This section determines the pressure at which AuSbS2 (C2/m) has a density of 7.577 g/cm³, within 0.010 g/cm³, using PBE+D3 in CP2K. For this search, the permitted settings are 0, 0.5, 1 and 1.5 GPa and no others.

At 0 GPa, the first run gives 7.434 g/cm³. Because pressure raises the density, a value that is too low calls for a move toward 1 GPa. The run there gives 7.575 g/cm³. This lies within the tolerance, and the search ends here.